Question: at which pressure does the density of states near the Fermi level of ReMoSe4 (P-6m2) come to 0.46 states/eV per atom, within 0.01 states/eV per atom? I answer it with LDA calculations in PySCF 2.15.1. The structures were relaxed beforehand with rev-vdW-DF2. Only 0, 1.5, 3 and 6 GPa can be computed, so I stay with those.

Starting point 0 GPa. Result: 0.60 states/eV per atom. Since the first run sat at an extreme setting and gave too high a value, only one direction is left to search. The next run used 3 GPa. It gave 0.50 states/eV per atom.

Closer, not there yet. I continue to 6 GPa and get 0.46 states/eV per atom. That meets the target of 0.46 states/eV per atom, and I end the search.

I collect all runs in the table below, earliest first.

| pressure (GPa) | DOS within 0.2 eV of the Fermi level (states/eV per atom) |
|---|---|
| 0 | 0.60 |
| 3 | 0.50 |
| 6 | 0.46 |